Using PBE in GPAW, we calculate the ionisation energy of 13 films with (100) faces that contain oxygen one at a time until we find one that reaches 6.756 eV within 0.100 eV. Before these calculations were made, the crystal structures had been relaxed with a different method, PBEsol.

Earlier calculations provide the band gap for each of the candidates, and we collect these values in the table that follows.

```
candidate	crystal structure	film	band gap (eV)
ScGa2InO6(100)	–	13 Å, Sc at the surface	2.5
CdSO4(100)	Pmn2_1	9.8 Å	2.9
AlGaO3(100)	C2/m	17.5 Å	3.3
TiWO4(100)	Imm2	4.0 Å	0.4
HfO2(100)	–	7 Å, O at the surface	3.7
Ti4SeO7(100)	–	12 Å, Se at the surface	1.2
GaInO3(100)	C2/m	12.7 Å	1.8
TiGeO4(100)	Pmn2_1	7.3 Å	1.7
SiO2(100)	P4_12_12	7.6 Å	5.7
ZrSi3O8(100)	Cmmm	9.1 Å	1.9
GeO2(100)	P4_12_12	9.9 Å	3.3
Hf3Se2O4(100)	–	8 Å, Se at the surface	0.9
ZnO(100)	P4_2/mnm	5.5 Å	1.4
```

Our choice is guided by earlier results for films with (100) faces that contain oxygen, in which a larger band gap mostly went along with a higher ionisation energy. For the first candidate, ZrSi3O8(100), the ionisation energy comes to 6.892 eV. Since the result is too high, TiGeO4(100) comes next. Its band gap of 1.7 eV is smaller. The calculation gives 6.064 eV. To raise the result, a candidate with a larger band gap is selected: GaInO3(100) (1.8 eV), giving 6.762 eV. This crystal thus meets the target of 6.756 eV within the tolerance, and the search is complete after three runs.